Let us find the share of Hf replaced by Zr at which HfS2 (CdI2 type) reaches a lattice parameter a of 3.6499 Å, to within 0.0020 Å. We try settings one at a time, calculating each with the unnamed code at the r2SCAN+D3(BJ) level. For this exercise, a calculation can be done at 0, 25, 50, 75 and 100 %, but not in between or beyond these values.

As a starting point we take 100 %, which gives 3.6714 Å. We began at one end of the range and got a value above the target. The search can only continue in one direction now. Trying 75 % gives 3.6610 Å.

Drawing a straight line through the last two points, we expect the target near 48 %. We run the closest setting, 50 %, and get 3.6505 Å. This is within the tolerance, so the search ends here.